Calculations with PBEsol, carried out in the unnamed plane-wave code, are used to find the pressure that brings the lattice parameter c of Bi7Br3 (C2/m) to 7.3310 Å, within 0.0200 Å. Runs exist for 0, 1, 2 and 3 GPa only.

The first run, at 0 GPa, gives 7.4870 Å. Given that pressure usually shortens the lattice parameters, and that the present result is too high, the search continues with 2 GPa. The value there is 7.3186 Å. 2 GPa is the answer: it gives 7.3186 Å, close enough to 7.3310 Å, after two runs. Interpolation between the runs places an exact 7.3310 Å at roughly 1.85 GPa.